At which biaxial strain in the (001) plane does the in-plane stress of NbCoRuMo (Pmmm) come to 2.28 GPa, within 0.60 GPa? We determine this with MACE-MPA-0 in MACE. Calculations are possible at -2.4, -1.2, +1.2 and +2.4 % and at no intermediate or further settings.

The first run, at -2.4 %, gives -7.63 GPa.

The value so far is too low. Since more stretching needs more tensile stress, the next run moves to +1.2 %, which gives 2.69 GPa. The value falls within the tolerance, and the search concludes here.